**Finding the biaxial strain in the (010) plane that gives Cs3I2Br (C2/m) a chosen minimum direct gap**

For Cs3I2Br (C2/m), a minimum direct gap of 3.69 eV is targeted, with a tolerance of 0.01 eV. The biaxial strain in the (010) plane is varied, and each setting is calculated with PBEsol in VASP. Each calculation must use one of the settings 0, +1, +2 and +3 %. Settings outside this list are not available.

At +1 %, the result is 3.82 eV. This value is too high. A single run does not show which way to go, so a second run is made at +2 %. It gives 3.75 eV.

A straight line through the last two runs reaches the target at about +2.9 %. The nearest available setting is +3 %, which gives 3.68 eV. The target was 3.69 eV, and this result lies within the tolerance. The search therefore ends.